Finding a crystal with a given band gap among crystals that contain lead

We want a crystal with a band gap of 0.69 eV, to within 0.07 eV, from a list of 8 crystals that contain lead. The calculations, with revPBE in Quantum ESPRESSO, go one candidate at a time. These calculations start from structures that had already been relaxed, using r2SCAN rather than the method applied here.

To guide the choice, the table below gives the mean atomic mass of each candidate, which is known in advance.

| candidate | structure | mean atomic mass (u) |
|---|---|---|
| CdPbTe2 | I4/mcm | 143.70 |
| PbSe | rock salt | 143.09 |
| Pb6SeS5 | C2/m | 123.54 |
| Li2PbO2 | C2/c | 50.62 |
| Ag2PbO2 | C2/c | 90.99 |
| Na2PbO2 | C2/c | 57.04 |
| Zn3Pb3TeS5 | P3m1 | 92.14 |
| Cu2PbO2 | C2/c | 73.26 |

For crystals that contain lead, earlier results suggest a useful rule: where the mean atomic mass is higher, the band gap is mostly smaller. This helps decide which candidate to try. First in line is Pb6SeS5, with a result of 0.49 eV. This is too low, so the next candidate should have a lower mean atomic mass: Zn3Pb3TeS5, with 92.14 u. It gives 0.00 eV. The result for Zn3Pb3TeS5 moved away from the target, against the rule of thumb, so the mean atomic mass is not all that counts. The search goes on. Since the value falls short, the search moves to Na2PbO2, whose mean atomic mass of 57.04 u is lower. It gives 2.01 eV. A linear estimate from the two latest results suggests a mean atomic mass of roughly 80.09 u. Among those not yet tried, Cu2PbO2 is nearest, with 73.26 u. Its result is 0.67 eV. With this, the target of 0.69 eV is met within the tolerance, and the search among the crystals is over.